Which of the crystals of four elements has the wanted formation energy

The question was which of 8 crystals of four elements reaches a formation energy of -0.95 eV/atom within 0.05 eV/atom, and we answered it by calculating one candidate at a time with PBE+D3(BJ) in the unnamed code. The mean nearest-neighbour distance of every candidate is available from earlier calculations and is collected here.

\begin{tabular}{lrr}
\hline
candidate & structure & mean nearest-neighbour distance (Å) \\
\hline
Sc2Bi2Te3Se3 & Cm & 2.80 \\
Li3AgAuF5 & Imm2 & 2.03 \\
HfSn2SeS5 & Cm & 2.57 \\
NbMoSeS3 & P3m1 & 2.45 \\
NbMoSe2S2 & Cm & 2.46 \\
TiSn2Se3S3 & P3m1 & 2.58 \\
Zr3TiSe4S4 & P3m1 & 2.56 \\
NaHf2HO5 & Cm & 1.81 \\
\hline
\end{tabular}

The choice is guided by earlier results for crystals of four elements, in which a larger mean nearest-neighbour distance mostly came with a higher formation energy.

We started with NaHf2HO5, which gives -2.67 eV/atom.

This is too low, so we turned to a crystal with a larger mean nearest-neighbour distance: TiSn2Se3S3, whose mean nearest-neighbour distance is 2.58 Å, gives -0.69 eV/atom.

Joining the last two results by a straight line suggests a mean nearest-neighbour distance of roughly 2.48 Å. The closest remaining candidate is NbMoSe2S2, at 2.46 Å, which yields -0.93 eV/atom.

With this the target of -0.95 eV/atom is met within the tolerance, and this crystal is the answer.